Finding the biaxial strain in the (0001) plane that gives ScTaP2 (P-3m1) the wanted mean nearest-neighbour distance

At which biaxial strain in the (0001) plane does the mean nearest-neighbour distance of ScTaP2 (P-3m1) reach 2.547 Å, within 0.002 Å? We answer this with calculations using PBEsol in GPAW. The available settings are 0, +1, +2 and +3 %, and runs can only be done at these values.

The calculation at 0 % comes first and gives 2.529 Å.

The current result is too low. We can use what we know, namely that stretching a crystal usually moves its atoms apart, to pick +2 % as the next setting. It gives 2.548 Å.

Good, that lies within the tolerance of the target value. The search ends here.

Between the runs, the value should pass 2.547 Å at about +1.89 %, if we interpolate.